The question is which of 15 films with (001) faces has an electron affinity of 5.8 eV, within 0.2 eV. The electron affinity is calculated with PBEsol in VASP, one candidate at a time. The table below lists the band gap of every candidate, taken from earlier calculations.

\begin{tabular}{lrrr}
\hline
candidate & crystal structure & film & band gap (eV) \\
\hline
MgSe(001) & rock salt & 10.9 Å & 2.010 \\
MgTi2O5(001) & Cmcm & 15.0 Å & 2.227 \\
KF(001) & rock salt & 5.3 Å & 5.206 \\
Zr2N2O(001) & – & 8 Å, O at the surface & 1.681 \\
TaNO(001) & C2/m & 12.8 Å & 1.628 \\
CdBiS2Cl(001) & Pnma & 12.5 Å & 0.992 \\
Ba2ZrO4(001) & I4/mmm & 13.4 Å & 2.959 \\
Na2SO4(001) & Fddd & 15.4 Å & 4.901 \\
HfTiO4(001) & P2/c & 10.1 Å & 2.190 \\
Sc2InN3(001) & – & 10 Å, Sc at the surface & 0.689 \\
PtI2(001) & P2\_1/c & 10.0 Å & 0.541 \\
SnPb2S3(001) & Immm & 12.4 Å & 0.593 \\
LuVO4(001) & I4\_1/a & 5.5 Å & 2.952 \\
Ag2SeO4(001) & Fddd & 15.7 Å & 0.429 \\
SrF2(001) & Pnma & 14.8 Å & 6.218 \\
\hline
\end{tabular}

Earlier results for films with (001) faces show that those with a larger band gap mostly have a smaller electron affinity. The choice of candidate follows this rule.

For HfTiO4(001), the first candidate, the electron affinity comes out as 3.9 eV. This result is too low, so a crystal with a smaller band gap is taken next: PtI2(001), with a band gap of 0.541 eV. It gives 5.2 eV. Since the result is too low, Ag2SeO4(001) is taken next, with its smaller band gap of 0.429 eV. It gives 5.8 eV. The crystal sought is thus found, its value meeting the target of 5.8 eV within the tolerance.